# Share of Ni replaced by Pd as a control on the lattice parameter a of FeNiB2 (Pmn2_1)

We ask at which share of Ni replaced by Pd the lattice parameter a of FeNiB2 (Pmn2_1) reaches 3.111 Å, within 0.008 Å, and answer this with calculations using r2SCAN in the unnamed plane-wave code. Only the settings 0, 25, 75 and 100 % enter the calculations, so the answer must come from among them.

The first run, at 25 %, gives 3.089 Å. This is too low, and a single run does not show which way to go, so a second run follows at 0 %. It gives 3.066 Å. Since the last step points in the wrong direction, the search switches to 75 % on the other side. It gives 3.130 Å. The neighbouring settings 25 % and 75 % give results on either side of 3.111 Å, but neither falls within the tolerance. The closer of the two is 75 %, with 3.130 Å. A straight line between the two results reaches the target at about 52 %.